Target: a lattice thermal conductivity at 300 K of 16 W/(m K) for MgO (rock salt), within 1 W/(m K). The setting varied is share of Mg replaced by Zn, and the lattice thermal conductivity at 300 K is calculated with PET-MAD-S 1.6+D3(BJ) using UPET. Only the following settings can be checked: 0, 25, 50, 75 and 100 %.

The first run, at 50 %, gives 20 W/(m K).

Too high. With only one point the direction is unclear, so 0 % was tried next, giving 61 W/(m K).

The last step went the wrong way, so 75 %, on the other side, is next. It gives 16 W/(m K).

The result meets the target (16 W/(m K)) within tolerance. Search complete.